### Finding the biaxial strain in the (0001) plane that sets the band gap of Y2ScInN4 (R3m)

At which biaxial strain in the (0001) plane does the band gap of Y2ScInN4 (R3m) reach 0.62 eV, within 0.02 eV? PBE calculations in Quantum ESPRESSO are used to find out. Runs are available only at -3.6, -2.4, -1.2 and 0 %.

At 0 %, the starting point, the result is 0.88 eV. With the first run at an end of the range and its result too high, the remaining candidates lie on one side. -1.2 % is run next and gives 0.78 eV. A linear estimate from the last two runs puts the target near -3.1 %. The closest setting available is -3.6 %, and it yields 0.55 eV. A straight line through the last two runs reaches the target at about -2.9 %. The nearest available setting, -2.4 %, gives 0.67 eV. No setting meets the target. The neighbours -3.6 % and -2.4 % bracket 0.62 eV without either falling within the tolerance. -2.4 % comes closest, at 0.67 eV, and linear interpolation places the target near -2.9 %.